# Looking through crystals that contain hafnium for a target value of formation energy

Goal: among 13 crystals that contain hafnium, find one with a formation energy of -1.2640 eV/atom (tolerance 0.1000 eV/atom). Each candidate is calculated separately in SevenNet 0.13.0 at the SevenNet-l3i5 level. From previous calculations, the mean nearest-neighbour distance of each candidate is listed below.

| candidate | structure | mean nearest-neighbour distance (Å) |
|---|---|---|
| Hf2ZnO5 | Cmcm | 2.0233 |
| Mg2ZrHfSi2 | P-3m1 | 2.7365 |
| ZrHfTi2VN5 | Imm2 | 2.1453 |
| Zr3HfS8 | Amm2 | 2.5716 |
| Hf3TiO8 | Immm | 2.0292 |
| HfWN2 | P4/mmm | 2.2261 |
| HfTiSi4 | Amm2 | 2.5413 |
| ZrHf2NbO8 | C222 | 2.0640 |
| Zr3HfO8 | P-42m | 2.0766 |
| Zr2HfO6 | Immm | 2.2077 |
| HfSiO4 | F-43m | 1.6845 |
| Zr2HfN3 | C2/m | 2.2613 |
| HfTiO4 | I4_1/a | 1.9055 |

Among crystals that contain hafnium, a larger mean nearest-neighbour distance mostly goes with a higher formation energy, according to earlier results. The choice follows this.

First candidate: Zr2HfO6, with a formation energy of -3.3396 eV/atom. The result lies below the target. The next candidate therefore has a larger mean nearest-neighbour distance: Mg2ZrHfSi2, at 2.7365 Å, which gives -0.2297 eV/atom. On a linear estimate, the required mean nearest-neighbour distance is about 2.5606 Å. The nearest remaining crystal, Zr3HfS8 with 2.5716 Å, gives -1.3308 eV/atom. Match found. The search ends with this crystal.